Among crystals of space group Pmm2, a crystal with the wanted band gap

One candidate at a time, HSE06 calculations in VASP give the band gap of 11 crystals of space group Pmm2, with the aim of reaching 3.77 eV within 0.20 eV. The calculations start from structures that had been relaxed beforehand with PBE. The following table lists the candidates and their mean atomic masses, which are already known.

```
candidate   mean atomic mass (u)
Ba2SrTi3O9                 43.32
Si3SnO8                    27.58
AlBSbP                     47.63
SrZrTiPbO6                 52.99
GaInSbN                    80.08
SiSn                       73.40
ZrHf2TiN4                  69.01
ZrTiSnPbO6                 56.10
Al4As3P                    45.46
Mg2ScTaO6                  37.05
KInSO                      50.49
```

Since earlier results for crystals of space group Pmm2 show that those with a higher mean atomic mass mostly have a smaller band gap, the mean atomic mass of each candidate offered a guide to where its band gap would lie. For the first candidate, AlBSbP, the calculated band gap is 0.00 eV. The result is too low. Turning to a lower mean atomic mass, the next candidate is Mg2ScTaO6 (37.05 u), which gives 3.94 eV. This is the crystal sought, since its result meets the target of 3.77 eV.